Using PET-OMat-S in UPET, we search for the strain along [001] under uniaxial stress that brings the volume per atom of Hf3SnO8 (Amm2) to 11.47 Å³, accepting any result within 0.01 Å³. We can run the calculation at -1.5, -0.75, 0, +0.75 and +1.5 %, but not at settings between these values.

At +0.75 %, the starting point, the result is 11.54 Å³. Our current value was too high. Physics helps here: stretching a crystal usually gives it more volume. That fixes the side of the next setting, -0.75 %, and the run there gave 11.40 Å³.

Taking a straight line through the last two runs, we expect the target near 0.00 %. The run at 0 %, the nearest setting available, gives 11.47 Å³. That meets the target of 11.47 Å³ within the tolerance, which ends the search after three runs.